**Determination of the strain along [0001] under uniaxial stress at which Mg2AsCl (R3m) attains a target volume per atom**

The question addressed was at which strain along [0001] under uniaxial stress the volume per atom of Mg2AsCl (R3m) attains 27.357 Å³, within 0.020 Å³. It was answered by PBE calculations performed with VASP 6.6.1. No runs can be carried out except at 0, +0.75, +1.5 and +2.25 %.

The first run, at +1.5 %, gave 27.666 Å³. A value that is too high has been obtained up to this point. Since stretching a crystal usually gives it more volume, the setting +0.75 % is selected next, and the result is 27.514 Å³. According to a straight line through the last two runs, the target lies at about -0.02 %. The closest setting available, 0 %, gave 27.366 Å³. The tolerance is met, and the search is concluded with three runs in total.